### Formation energy among crystals of space group I-42m

Calculations with r2SCAN in GPAW, done one candidate at a time, are used to find which of 13 crystals of space group I-42m has a formation energy of −2.311 eV/atom within 0.030 eV/atom.

For every candidate the mean atomic mass is already available:

| candidate | mean atomic mass (u) |
|---|---|
| Na3AsS4 | 34.02 |
| Cu2HgSnS4 | 71.83 |
| Al4As3P | 45.46 |
| Na3VO4 | 22.99 |
| GaCd2CuSe4 | 84.25 |
| CdCu2PbTe4 | 119.64 |
| Cu2ZnSnS4 | 54.93 |
| Mg2AlCuTe4 | 81.19 |
| Cu2AgPSe4 | 72.73 |
| MgAg2GeSe4 | 78.57 |
| GaAgHg2Se4 | 111.83 |
| AlGaIn2Se4 | 80.28 |
| CdAu2SiS4 | 82.83 |

Among crystals of space group I-42m, a higher mean atomic mass has mostly gone with a higher formation energy in earlier results, and the search uses this to choose.

1. Mg2AlCuTe4 comes first. Its formation energy is −0.723 eV/atom.
2. Since the result exceeds the target, Na3VO4 follows, its mean atomic mass being lower at 22.99 u. The result is −2.296 eV/atom.

The search ends here, since this crystal meets the target of −2.311 eV/atom.